Here the goal is a substitution energy of 1.83 eV, to within 0.30 eV, among 14 tin-doped crystals that contain nitrogen. I did the calculations one by one with MACE-MPA-0 in MACE. Here is the change in volume per atom for each candidate, taken from earlier calculations:

```
candidate   crystal structure                      defect  change in volume (%)
ScAlInN3                 P3m1  Sn-doped, cell of 24 atoms                 -0.38
ZrTi2N3                 P-3m1  Sn-doped, cell of 24 atoms                  0.75
Zr4Ni2N                 Fd-3m  Sn-doped, cell of 28 atoms                 -0.56
BN                zinc blende  Sn-doped, cell of 54 atoms                  4.44
Si3Ge3N8                   P3  Sn-doped, cell of 28 atoms                  2.52
InAlN2                    R3m  Sn-doped, cell of 28 atoms                  0.11
ScGaN2                   R-3m  Sn-doped, cell of 28 atoms                  2.02
AlGa3In4N8               P3m1  Sn-doped, cell of 48 atoms                 -0.15
GaAlN2                   P3m1  Sn-doped, cell of 32 atoms                  2.66
InB2N3                   P3m1  Sn-doped, cell of 48 atoms                  0.19
ZrHf2Ti2N5                R3m  Sn-doped, cell of 40 atoms                  0.55
Ca3SbN                  Pm-3m  Sn-doped, cell of 35 atoms                  0.95
Al5InN6                  P31m  Sn-doped, cell of 36 atoms                  2.88
Al3GaIn2N6                 Cm  Sn-doped, cell of 36 atoms                  2.41
```

For tin-doped crystals that contain nitrogen, earlier results show that those with a larger change in volume per atom mostly have a higher substitution energy, so I used that to guide the choice. The first run, on Sn-doped Al3GaIn2N6, gives 3.12 eV. With the value too high, the next candidate is Sn-doped ScGaN2, with a smaller change in volume per atom (2.02 %). It yields 1.84 eV. This is the one, and the search ends here.